At which thickness of a film with (110) faces does the electron affinity of GaAs (zinc blende) equal 3.765 eV, within 0.003 eV? The question is answered by HSE06@PBE calculations in GPAW. The crystal structures were relaxed beforehand with PBEsol, a different method from the one used for these values. Calculations can be carried out only at the following settings: 4, 8, 12.1 and 16.1 Å.

The first run, at 16.1 Å, gives 3.772 eV. At the limit of the range the value obtained was higher than required. The search therefore moves inward to 8 Å, for which the calculation gives 3.735 eV. The target lies between the results at 8 Å and 16.1 Å, so the next run is made at 12.1 Å, between them. It gives 3.765 eV. This result lies within the tolerance, and the search ended.